The question is at which biaxial strain in the (110) plane the density of states near the Fermi level of Ir (fcc) reaches 0.98 states/eV per atom, within 0.01 states/eV per atom, and PBEsol calculations in ABINIT are used to find it. We can run the calculation at -3, -1.5, 0, +1.5 and +3 % and at no other setting.

A first calculation at 0 % comes out at 0.90 states/eV per atom. The value is below the target. With only one run there is no way to know which direction helps, so a second calculation at −3 % follows and yields 0.86 states/eV per atom. Reversing direction after a step the wrong way, the run at +3 % gives 0.99 states/eV per atom. The result is within the tolerance, which ends the search after three runs.